## A worked search: the density of crystals that contain oxygen

Which of 13 crystals that contain oxygen had a density of 6.31 g/cm³, within 0.09 g/cm³? To find out, we calculated the density of one candidate at a time, using HSE06 in the unnamed plane-wave code. To guide the search, we used the mean atomic mass, which was already known for all candidates. The table below gives it.

| candidate | mean atomic mass (u) |
|---|---|
| Ba2SnO4 (I4/mmm) | 65.34 |
| LiAgB2O4 (I-4) | 25.05 |
| SrCd2O3 (Cmmm) | 60.07 |
| ScGa4In3O12 (C2/m) | 43.01 |
| Y2O3 (Pnma) | 45.16 |
| ScZrTaO6 (P4_2nm) | 45.90 |
| GaMoO4 (Cmmm) | 38.28 |
| Y3BiSe2O4 (Amm2) | 69.76 |
| Hf2SiGeO8 (I-4m2) | 48.81 |
| Mg2VO3 (C2/m) | 24.59 |
| LaNbO4 (I4_1/a) | 49.30 |
| Zn2SeO (P-4m2) | 56.43 |
| Hf4C3O (R-3m) | 95.75 |

Our choice was guided by earlier results for crystals that contain oxygen. In those, a higher mean atomic mass had mostly come with a higher density. We started with Hf4C3O. Its density was 12.83 g/cm³. The last value was too high, so we looked for a lower mean atomic mass. With 38.28 u, GaMoO4 fit, and it gave 6.15 g/cm³. Using a linear estimate from the last two results, we expected the target at a mean atomic mass of about 39.66 u. Among the remaining candidates, ScGa4In3O12 was nearest, at 43.01 u. It gave 6.29 g/cm³. Its result fell within the tolerance of the target, and we ended the search after three runs.